I looked for the strain along [110] under uniaxial stress at which the mean nearest-neighbour distance of Hf5CN4 (I4/mmm) hits 2.211 Å (tolerance 0.004 Å), using PET-OMat-S in UPET. Runs are only available at -4.5, -3, -1.5 and 0 %.

The first run, at 0 %, gives 2.263 Å. Since stretching a crystal usually moves its atoms apart and the value so far is too high, -1.5 % is the next setting to try. It gives 2.244 Å.

The last two runs, joined by a straight line, put the target near -4.1 %. The closest available, -4.5 %, gives 2.176 Å. A linear estimate from the last two runs points to about -3.0 %, so I ran the nearest setting, -3 %: 2.210 Å. This is within the tolerance, and the search is done.